## Screening crystals that contain lanthanum for a target band gap

To find a band gap of 2.90 eV within 0.10 eV among 10 crystals that contain lanthanum, we calculated the candidates one at a time with LDA in CP2K.

The mean nearest-neighbour distance of every candidate is already known from earlier calculations:

| candidate | structure | mean nearest-neighbour distance (Å) |
|---|---|---|
| LaBiO3 | R3c | 2.2810 |
| LaAs | rock salt | 3.0376 |
| LaAl2Ge2 | P-3m1 | 2.6350 |
| LaAs | zinc blende | 2.8958 |
| La2SnPbO6 | R-3 | 2.1538 |
| LaAgNCl | R3m | 2.5624 |
| LaFe4P12 | Im-3 | 2.2572 |
| LaAlGa2O6 | R3 | 1.9647 |
| LaYGa2O6 | R32 | 2.0229 |
| NaLaNi4Si2 | P-6m2 | 2.4223 |

Among crystals that contain lanthanum, a larger mean nearest-neighbour distance has mostly gone with a smaller band gap in earlier results, and the search uses that as a guide.

1. The first candidate is LaAs (rock salt), with a band gap of 0.00 eV.
2. That is too low, so next comes a crystal with a smaller mean nearest-neighbour distance: LaBiO3, at 2.2810 Å. It gives 3.13 eV.
3. That is too high, so next comes a crystal with a larger mean nearest-neighbour distance: NaLaNi4Si2, at 2.4223 Å. It gives 0.00 eV.

No match this time. For the target (2.90 eV), the results and the selection rule point to a mean nearest-neighbour distance somewhere between 2.2810 Å and 2.4223 Å, and none of the candidates left to try lies there. Closest so far: LaBiO3, with 3.13 eV.